The task is to find the pressure at which NaCNO (R3m) has an elastic constant C33 of 152.0 GPa, within 5.0 GPa. Each trial is a PBEsol calculation in Quantum ESPRESSO. The settings at which a run can be made are 0, 2.5, 5 and 7.5 GPa, and none besides.

Starting at 2.5 GPa, the result is 123.5 GPa.

Too low so far. To learn which way the value moves, we add a run at 0 GPa, which yields 90.8 GPa.

The straight line through the last pair of points crosses the target at about 4.7 GPa, so the next run is at 5 GPa, the nearest setting. It yields 153.5 GPa.

This meets the target of 152.0 GPa within the tolerance, and the search ends after three runs.